Here 8 crystals of two elements are searched for an elastic constant C33 of 529.90 GPa, within 20.00 GPa. PBE runs in ABINIT 10.8.3 take them one after another.

The volume per atom of every candidate is known from earlier calculations and listed below.

| candidate | structure | volume per atom (Å³) |
|---|---|---|
| AlN | wurtzite | 10.65 |
| SiC | wurtzite | 10.51 |
| CdSe | wurtzite | 29.78 |
| SiC | P6_3mc | 10.48 |
| SiGe | P-6m2 | 21.95 |
| GaN | wurtzite | 11.79 |
| HgSe | wurtzite | 30.78 |
| LiAg2 | P-3m1 | 17.00 |

Among crystals of two elements, those with a larger volume per atom mostly have a lower elastic constant C33, according to earlier results. The choice follows that.

To begin, HgSe was calculated. It gives 68.87 GPa. The last result is below the target, so the search moves to a smaller volume per atom. SiC (wurtzite), with 10.51 Å³, gives 534.08 GPa. That matches 529.90 GPa within the tolerance, so this is the crystal.